Al5InSb6 (Pm): share of Sb replaced by As required for a given Debye temperature

The share of Sb replaced by As is sought at which Al5InSb6 (Pm) has a Debye temperature of 262.79 K (tolerance 4.00 K). Runs are done with PET-MAD-S 1.6 in UPET 0.3.1. The available settings are limited to 16.7, 66.7, 83.3 and 100 %, and no runs are possible in between.

A first run at 100 % gives a value of 345.87 K. With 66.7 %, the next run gives 307.49 K. This follows from the first run, which used the outermost setting and returned a value that was too high, so only one side of the range was left to search. Fitting a straight line to the last two results puts the target near 28 %. A run at 16.7 %, the nearest available setting, yields 262.83 K. This is within tolerance of the target, and the search ends.